Here the search runs over crystals, not settings: 10 crystals of two elements, each calculated in turn with B3LYP in VASP, until one has a minimum direct gap of 2.7 eV within 0.2 eV. All structures had first been relaxed with a separate method, rev-vdW-DF2.

The mean atomic mass of every candidate is already known:

```
candidate  structure  mean atomic mass (u)
SnSe            Pnma                  98.8
LiCl          I4/mmm                  21.2
HgCl          I4/mmm                 118.0
HgS           P3_221                 116.3
GaN            P-6m2                  41.9
ZnS           P6_222                  48.7
InCl          I4/mmm                  75.1
CdS           P3_221                  72.2
BN          P6_3/mmc                  12.4
BN             P-6m2                  12.4
```

We can use a trend from earlier results: in crystals of two elements, a higher mean atomic mass usually comes with a smaller minimum direct gap. First comes BN (P-6m2): 6.2 eV. Since the value is too high, the next candidate has a higher mean atomic mass: SnSe with 98.8 u, giving 1.8 eV. The last two results give a linear estimate of about 81.1 u for the mean atomic mass. Of the remaining crystals, InCl, at 75.1 u, is nearest, and it gives 2.8 eV. That is close enough to the target of 2.7 eV, so this crystal is the answer.